Using PBE in VASP, we calculate the bulk modulus of 10 crystals that contain strontium one at a time until one reaches 134.19 GPa, within 4.00 GPa.

Earlier calculations give the formation energy of each candidate, as listed in the following table.

| candidate | structure | formation energy (eV/atom) |
|---|---|---|
| Sr2HfTiO6 | P4mm | −3.264 |
| Sr2GaSbO6 | P4/mmm | −2.171 |
| SrHfSb2Te2 | P4mm | −0.733 |
| Sr2ZrSnO6 | P4/mmm | −2.736 |
| Sr2HfPbO6 | Fm-3m | −2.495 |
| SrLi4Te2Br2 | P4/mmm | −1.308 |
| Sr3LiNbO6 | R-3c | −2.789 |
| Sr2Ta2O7 | Fd-3m | −3.019 |
| Sr2TiPbO6 | P4/mmm | −2.339 |
| Sr3LiTaO6 | R-3c | −2.843 |

Earlier results give a useful pointer here: among crystals that contain strontium, those with a higher formation energy tend, in most cases, to have a lower bulk modulus.

A first calculation on Sr2ZrSnO6 yields 148.84 GPa. This is too high, so a crystal with a higher formation energy is chosen next: Sr2HfPbO6, with a formation energy of −2.495 eV/atom. It gives 136.32 GPa. The search thus ends with this crystal, which matches the target of 134.19 GPa within the tolerance. In total it took two runs.